# Finding the biaxial strain in its plane that gives WSeS (single layer) the wanted maximum zone-centre phonon frequency without LO shift

For WSeS (single layer), the maximum zone-centre phonon frequency without LO shift should come to 387.3 cm⁻¹, within 0.5 cm⁻¹, and the task is to find the biaxial strain in its plane that does this. Calculations are made with SevenNet-0 in SevenNet 0.13.0. The setup allows runs at -2, -1, 0, +1 and +2 %, with no settings in between or beyond these.

At −1 % the result is 390.8 cm⁻¹.

That is too high. With one run it is not yet clear which way to go, so a second run is made at +1 %. It gives 385.8 cm⁻¹.

The straight line through the two latest points crosses the target at roughly +0.4 %. At 0 %, the nearest setting, the value is 388.4 cm⁻¹.

Between 0 % and +1 % the result passes the target of 387.3 cm⁻¹, but neither of these two neighbouring settings lands within the tolerance. The nearest result is 388.4 cm⁻¹, from 0 %. A straight-line estimate puts the target at about +0.4 %.